Wanted is the biaxial strain in the (010) plane at which the volume per atom of ZrTa2Si6 (C222) comes to 15.068 Å³, give or take 0.030 Å³. The answer comes from calculations with r2SCAN in VASP. The available settings are limited to -2.4, -1.6, -0.8 and 0 %.

At -2.4 %, the first calculation gives 14.482 Å³. So far the value is too low. It is known that stretching a crystal usually gives it more volume. This points to -1.6 % as the next setting. The result is 14.671 Å³. The linear estimate from the last two runs is about +0.08 %. The next run uses the nearest available setting, 0 %, and gives 15.067 Å³. This is within the tolerance of the target. The search ends with three runs in total.

Below is every run from this search, earliest first.

```
strain (%)  volume per atom (Å³)
-2.4                      14.482
-1.6                      14.671
0                         15.067
```